Finding a target ionisation energy among films with (11-20) faces

Among 12 films with (11-20) faces, one with an ionisation energy of 4.6 eV, within 0.1 eV, is sought. Calculations use PW91 in GPAW, for one candidate at a time. These calculations start from structures relaxed beforehand with PBE. The band gap of each candidate is known from earlier calculations. The values are listed below.

| candidate | crystal structure | film | band gap (eV) |
|---|---|---|---|
| AlGa2Sb3(11-20) | P3m1 | 8.8 Å | 0.8 |
| AlInCu2O4(11-20) | P-3m1 | 7.8 Å | 0.3 |
| GaInS3(11-20) | R3c | 9.7 Å | 0.9 |
| Ga2PN(11-20) | P3m1 | 7.1 Å | 1.1 |
| K4ZnP2(11-20) | R-3m | 14.2 Å | 0.5 |
| AgBiS2(11-20) | R-3m | 8.1 Å | 1.0 |
| Al4Ga6Sb5P5(11-20) | – | 9 Å, P at the surface | 0.5 |
| CaGa2As2(11-20) | R-3m | 8.1 Å | 0.3 |
| InN(11-20) | wurtzite | 9.0 Å | 0.4 |
| ZnCdSeS(11-20) | P3m1 | 4.1 Å | 2.7 |
| SrHfCO(11-20) | R3m | 6.9 Å | 0.8 |
| MgZnTe2(11-20) | P3m1 | 13.4 Å | 1.9 |

The choice follows a trend seen in earlier results for films with (11-20) faces. Those with a larger band gap mostly have a higher ionisation energy.

First comes InN(11-20). Its result is 5.4 eV. The value exceeds the target. A smaller band gap is called for. AlInCu2O4(11-20) has 0.3 eV and gives 4.6 eV. This meets the target of 4.6 eV, so the search ends here.